The question is at which biaxial strain in the (001) plane the in-plane stress of VRuO4 (P2_1/c) reaches −4.9 GPa, within 0.9 GPa. Calculations with PET-OMAD-S in UPET 0.3.1 answer it. Runs are available only at -2, -1, +1 and +2 %.

At +2 %, the first run gives 9.2 GPa. So far the result is too high. Because more stretching needs more tensile stress, the search moved to +1 %. That run gave 4.6 GPa. A straight line through the last two results meets the target near −1.1 %. The run at −1 % gives −5.0 GPa. This is within the tolerance of the target, so the search stops.